Using SIESTA with vdW-DF2, we calculate the density of states near the Fermi level of 11 crystals that contain aluminium one by one until one comes to 0.480 states/eV per atom, within 0.020 states/eV per atom. All crystals entered the calculations in structures previously relaxed with PBEsol.

The known mean atomic mass of all candidates is listed in the following table.

```
candidate	mean atomic mass (u)
AlCdIr4B4 (C2/m)	95.2
AlIn3SbN3 (Pm)	66.9
TaAl3 (I4/mmm)	65.5
LaAlGe (I4_1md)	79.5
Al4Ni3 (C2/m)	40.6
YAl2 (cubic Laves)	47.6
Al2GaBSb4 (P3m1)	77.7
SrAl2 (cubic Laves)	47.2
AlIn3AsN3 (Pm)	61.0
AlInIr4B4 (C2/m)	95.4
Al2Co3Cu3 (Amm2)	52.7
```

Earlier results for crystals that contain aluminium show that those with a higher mean atomic mass mostly have a lower density of states near the Fermi level. This guides the choice of candidates.

Starting with LaAlGe, we obtain 0.199 states/eV per atom. The result falls short of the target. We move to a lower mean atomic mass and take AlIn3AsN3 (61.0 u), which yields 0.166 states/eV per atom. The result for AlIn3AsN3 moved away from the target, against the rule of thumb, so the mean atomic mass is not all that counts. The search continues. Since the value is below the target, we turn to Al4Ni3, with a lower mean atomic mass of 40.6 u. It returns 0.483 states/eV per atom. With this, the crystal that was looked for is found.